Target: a minimum direct gap of 0.984 eV, within 0.060 eV, among 13 crystals that contain cadmium. Candidates are calculated sequentially with PBE in SIESTA. Before these calculations, all structures had been relaxed with r2SCAN.

The table below gives the known mean atomic mass of every candidate.

| candidate | mean atomic mass (u) |
|---|---|
| Cd2HgSeS2 (Cm) | 94.75 |
| BaCd2P2 (P-3m1) | 84.82 |
| Zn4CdS5 (P3m1) | 53.42 |
| Cd2SiSnO6 (R3) | 46.76 |
| Zn2CdSe3 (P3m1) | 80.01 |
| CdPbTe2 (I4/mcm) | 143.70 |
| CdPbS2 (I4/mcm) | 95.93 |
| ZnCdSeS (R3m) | 72.21 |
| CdPbSe2 (I4/mcm) | 119.39 |
| Mg4Cd3O7 (R-3m) | 39.03 |
| MgHfCdGeO6 (R3) | 48.38 |
| ZnCd5Te6 (P31m) | 116.09 |
| MgCdGeSnO6 (R3) | 42.40 |

Among crystals that contain cadmium, a higher mean atomic mass has mostly gone with a smaller minimum direct gap in earlier results. The search uses this to decide which candidate to try.

For the first candidate, Zn4CdS5, the result is 1.663 eV. Too high. The next choice is Zn2CdSe3, whose mean atomic mass of 80.01 u is higher, and it yields 0.964 eV. As this falls within the tolerance, the search ends with this crystal after two runs.